**Biaxial strain in the (001) plane needed for a given band gap of GaIn2Se3 (C2/m)**

The question is at which biaxial strain in the (001) plane the band gap of GaIn2Se3 (C2/m) reaches 0.99 eV, within 0.01 eV. Calculations with PBE+D3(BJ) in VASP answer it. Runs are available only at -4.5, -3, -1.5 and 0 %.

The first setting is 0 %. It gives 0.80 eV. The starting setting was the most extreme one available. Its value fell short of the target. Settings on the far side do not exist, so the search moved the other way. With -3 %, the value is 1.00 eV. The search finished after two runs. The last result is within the tolerance.